For MnSe (R-3m), the question is what biaxial strain in the (11-20) plane gives an in-plane stress of -1.21 GPa, within 0.30 GPa. Runs at different settings were calculated in the unnamed code with PBEsol. It should be kept in mind that runs are possible only at -2, -1, +1 and +2 %.

The search starts at +2 %, where the result is 2.60 GPa.

The current result is too high. From physics it is known that more stretching needs more tensile stress. Following this, the next run used -1 % and gave -1.41 GPa. Since this lies within the tolerance, no further runs are needed.